The following runs, performed with HSE06+D3 in VASP, seek the share of Se replaced by S that brings the lattice parameter a of ZrSe2 (CdI2 type) to 3.6576 Å, with a tolerance of 0.0060 Å. Calculations are available only at the following settings: 0, 25, 50, 75 and 100 %.

The first run, at 0 %, gives 3.7746 Å. At the extreme setting used first, the value was too high. This leaves only the settings on one side to be tried. The run at 25 % gives 3.7438 Å. The straight line defined by the last two runs meets the target at approximately 95 %. The next run is therefore made at 100 %, the nearest available setting, giving 3.6612 Å. This value meets the target of 3.6576 Å within the tolerance, which concludes the search.